The question here is at which biaxial strain in the (0001) plane the maximum zone-centre phonon frequency without LO shift of InN (wurtzite) reaches 537.68 cm⁻¹, within 1.00 cm⁻¹. I answered it with PBE+D3(BJ) calculations in SIESTA. Keep in mind that we can run it at -0.75, 0, +0.75 and +1.5 %, and at no other setting.

I started at +1.5 %, which gave 528.12 cm⁻¹. Next comes 0 %, with a result of 541.25 cm⁻¹. The reason for this choice is that the first run, at an end of the available settings, gave a value that was too low, which leaves only one side open. The linear estimate from the two latest runs is about +0.41 %. At +0.75 %, the nearest setting available, the result was 537.14 cm⁻¹. This result is close enough to 537.68 cm⁻¹, so no further runs are needed. The search took three runs in total.